Which of these 10 crystals that contain cadmium has a mean nearest-neighbour distance of 2.362 Å, within 0.007 Å? I calculated the mean nearest-neighbour distance one candidate at a time with LDA in SIESTA.

The candidates, with their mean atomic mass, which is known already:

```
candidate   structure  mean atomic mass (u)
CdZnS2           P3m1                 60.48
MgZn2CdSe4       P3m1                 72.92
Cd2HgSeS2        P3m1                 94.75
CdHg2S3          P3m1                101.63
CdHg2Te3         P3m1                149.40
MgCdTeSe         Pmm2                 85.82
ZnCdTeSe         P3m1                 96.09
Cd4GeTe2S3       I4mm                 87.36
CdHg2Se3         P3m1                125.08
Cd2SeS           Amm2                 83.96
```

Past results on crystals that contain cadmium point one way. A higher mean atomic mass usually comes with a larger mean nearest-neighbour distance, and that helps decide what to try.

1. First candidate: MgCdTeSe. Its mean nearest-neighbour distance comes out at 2.646 Å.
2. That's too high, so next is a crystal with a lower mean atomic mass: MgZn2CdSe4, at 72.92 u. It gives 2.481 Å.
3. A linear estimate from the two most recent results suggests a mean atomic mass of approximately 63.62 u. The nearest remaining candidate is CdZnS2, with 60.48 u, which yields 2.360 Å.

So this crystal is the one, and no further candidates need checking.